**Log: screening crystals of space group I-43d by mean nearest-neighbour distance**

I am searching 9 crystals of space group I-43d for a mean nearest-neighbour distance of 2.80 Å, within 0.05 Å, calculating one candidate at a time with SevenNet-l3i5 in SevenNet 0.13.0.

The mean atomic mass is already known for every candidate and is listed below.

| candidate | mean atomic mass (u) |
|---|---|
| Sn3N4 | 58.9 |
| Si3N4 | 20.0 |
| Ge3P4 | 48.8 |
| Zr3P4 | 56.8 |
| Hf3N4 | 84.5 |
| Ge3N4 | 39.1 |
| Sn | 118.7 |
| Zn | 65.4 |
| In | 114.8 |

For crystals of space group I-43d, earlier results suggest that when the mean atomic mass is higher, the mean nearest-neighbour distance is mostly larger as well. That guides my next pick.

First run: Hf3N4, with a mean nearest-neighbour distance of 2.06 Å.

Below target. Next candidate: Sn, mean atomic mass 118.7 u, which is higher. It gives 3.26 Å.

A straight line through the last two results puts the target at a mean atomic mass of about 105.6 u. Among those left, In comes nearest (114.8 u), and it gives 3.23 Å.

Stopping the search. By the guiding rule and what I have computed, the mean atomic mass of the crystal I am after should sit between 84.5 u and 114.8 u. None of the remaining candidates lies there. Closest so far: In, at 3.23 Å.